At which biaxial strain in its plane does Hf2SnSe3S3 (single layer) reach an electron affinity of 4.99 eV, within 0.02 eV? Runs with HSE06@PBE in GPAW answer this. Before this step, each structure was relaxed with r2SCAN. The grid of settings is fixed at -3, -1.5, 0, +1.5 and +3 %, so every run has to use one of these.

At 0 % the result is 5.16 eV. Above target. One run does not show which way to go, so -1.5 % is tried next: 5.08 eV. The last two runs put the target at about -3.2 % on a straight line. The closest setting, -3 %, gives 4.98 eV. At -3 % the result, 4.98 eV, meets the target of 4.99 eV.